Among 11 crystals of the NiAs type, a crystal is sought whose Debye temperature equals 492.8 K to within 20.0 K. Candidates are calculated one after the other with PET-OMAD-S in UPET 0.3.1.

The following table lists the mean nearest-neighbour distance of the candidates, taken from earlier calculations.

```
candidate	mean nearest-neighbour distance (Å)
ScS	2.594
IrPb	2.769
SrO	2.551
VAs	2.474
PtSn	2.730
VN	2.046
NiTe	2.620
PtSi	2.513
InP	2.750
PdSb	2.741
VP	2.369
```

In earlier results for crystals of the NiAs type, the mean nearest-neighbour distance and the Debye temperature mostly move in opposite directions: a larger mean nearest-neighbour distance goes with a lower Debye temperature. This is used to select candidates. A first calculation for SrO yields 397.5 K. The result lies below the target. Moving to a smaller mean nearest-neighbour distance, the next candidate is PtSi, at 2.513 Å, and it gives 292.0 K. Contrary to expectation from the rule of thumb, the result for PtSi moved away from the target. The mean nearest-neighbour distance is thus only a partial guide, and the search goes on. Since the value is too low, a candidate with a smaller mean nearest-neighbour distance follows, namely VP with 2.369 Å. The calculation gives 674.8 K. A straight line through the last two results puts the target at a mean nearest-neighbour distance of about 2.437 Å. VAs comes nearest among those left, at 2.474 Å. It gives 499.2 K. This identifies the crystal sought, after four runs.